## Which biaxial strain in the (010) plane gives TiMoN2O2 (C2/m) the volume per atom we want?

I want the volume per atom of TiMoN2O2 (C2/m) to come to 12.66 Å³, within 0.02 Å³, and I search for the biaxial strain in the (010) plane that achieves this with PBE calculations in SIESTA 5.4.2. Keep in mind that the calculations cover just -1, -0.5, 0, +0.5 and +1 %. Values in between were not computed.

The first calculation is at 0 %. It gives 12.86 Å³. The value so far is too high. Since stretching a crystal usually gives it more volume, I know which side to search on, and I try −0.5 % next. It gives 12.76 Å³. I fit a straight line to the last two runs and read off about −1.00 %. The run at −1 %, the nearest available setting, gives 12.67 Å³. The result lies within the tolerance, so I am done after three runs.